**Finding the right share of Au replaced by Ag for a chosen mean nearest-neighbour distance in MgAu (CsCl type)**

For MgAu (CsCl type), the aim is a mean nearest-neighbour distance of 2.8321 Å, within 0.0010 Å. The question is what share of Au replaced by Ag gets there, and r2SCAN calculations in VASP answer it. The calculations can only be run at a fixed set of settings: 0, 25, 50, 75 and 100 %.

Starting at 0 %, the calculation gives 2.8280 Å. A shortfall at the very edge of the range tells us where not to look. The search therefore continues on the one remaining side with 25 %, which returns 2.8320 Å. That is within the tolerance, so the search ends after two runs.